Calculations with r2SCAN in VASP 6.6.1 were used to find the biaxial strain in the (001) plane at which the volume per atom of SrNb2C2 (P2/m) came to 17.46 Å³, to within 0.05 Å³. Runs were available for -3, -2, -1 and 0 %, and only for these.

The search began at 0 %, which gave 17.60 Å³. -2 % was run next and gave 17.13 Å³. It lay on the side indicated by physics, since stretching a crystal usually gives it more volume and the value so far had been too high. A linear estimate from the last two runs put the target at about -0.6 %. The run was made at -1 %, the closest setting available, and gave 17.36 Å³. Between the neighbouring settings -1 % and 0 %, the results bracketed the target of 17.46 Å³, yet neither lay within the tolerance. The nearer of the two was -1 %, at 17.36 Å³. Interpolating in a straight line gave about -0.6 % for the target.